For Li6AsP (P-6m2), the biaxial strain in the (10-10) plane that brings the minimum direct gap to 1.55 eV within 0.03 eV was sought through calculations with AM05 in SIESTA 5.4.2. The settings available for the runs are limited to 0, +1.5, +3 and +4.5 %.

Initially, a value of 1.93 eV was obtained at 0 %. With the first run placed at the end of the range and its value found to be too high, the settings on one side were excluded. The calculation at +3 % followed and gave 1.56 eV. The target of 1.55 eV was thus met within the tolerance, and no further runs were made.